Using PBE in GPAW, candidates from 10 crystals that contain aluminium are calculated in turn to find an effective electron mass of 0.52 mₑ, within 0.02 mₑ.

From earlier calculations, minimum direct gap for each candidate is as follows.

| candidate | structure | minimum direct gap (eV) |
|---|---|---|
| LuYAl2O6 | R3 | 5.261 |
| Ga3AlAs4 | P3m1 | 0.406 |
| AlBP2 | R3m | 1.434 |
| RbAlSiO4 | P6_3 | 4.609 |
| HfAl2PbO6 | P4/mmm | 2.973 |
| Al3InB2N6 | P3m1 | 1.021 |
| Al2SnO5 | P-1 | 2.352 |
| Al2Ga2Sb3As | Fmm2 | 0.402 |
| InAlN2 | P4/mmm | 2.122 |
| AlAsO4 | P3_121 | 3.840 |

For crystals that contain aluminium, earlier calculations found a larger effective electron mass mostly where the minimum direct gap is larger. The next candidate is picked on that basis.

Starting with Al2SnO5: 0.34 mₑ. Since the value is too low, AlAsO4 is tried next for its larger minimum direct gap of 3.840 eV. It gives 0.53 mₑ. That matches the target of 0.52 mₑ within the tolerance. Search done after two runs.